Searching among crystals of space group Pmmm that contain platinum for a crystal with a prescribed Fermi velocity

We search 9 crystals of space group Pmmm that contain platinum for a crystal with a Fermi velocity of 2.625 ×10⁵ m/s, accepting deviations up to 0.200 ×10⁵ m/s. Each candidate is calculated separately with PBEsol in SIESTA 5.4.2. As a preliminary step, the crystal structures had been relaxed with PBE, and these structures were then used unchanged. To guide the search, we use the mean atomic mass, which is known for each candidate and is shown below.

| candidate | mean atomic mass (u) |
|---|---|
| MnFeCoPt | 91.2 |
| Al2NiPt | 76.9 |
| FeNiPt2 | 126.2 |
| AlCuAgPt | 98.4 |
| MnFePdPt | 103.1 |
| CoNiPt2 | 126.9 |
| Co2PdPt | 104.8 |
| FeNiPdPt | 104.0 |
| NiPdPt2 | 138.8 |

In earlier results for crystals of space group Pmmm that contain platinum, those with a higher mean atomic mass have mostly shown a lower Fermi velocity, and the selection of candidates relies on this.

1. For FeNiPdPt, with which the search opens, the result is 3.055 ×10⁵ m/s.
2. This is too high, so the next candidate should have a higher mean atomic mass. We choose FeNiPt2, whose mean atomic mass is 126.2 u, and obtain 3.015 ×10⁵ m/s.
3. To bring the value down toward the target, a crystal with a higher mean atomic mass is chosen next: CoNiPt2, at 126.9 u, which gives 3.058 ×10⁵ m/s.
4. Contrary to the guiding rule, CoNiPt2 moved the result away from the target, indicating that more than the mean atomic mass is involved. We continue with the remaining candidates. Since the result lies above the target, we turn to a crystal with a higher mean atomic mass, namely NiPdPt2 at 138.8 u. It gives 2.604 ×10⁵ m/s.

That agrees with the target of 2.625 ×10⁵ m/s closely enough, so this is the crystal in question, and the search stops.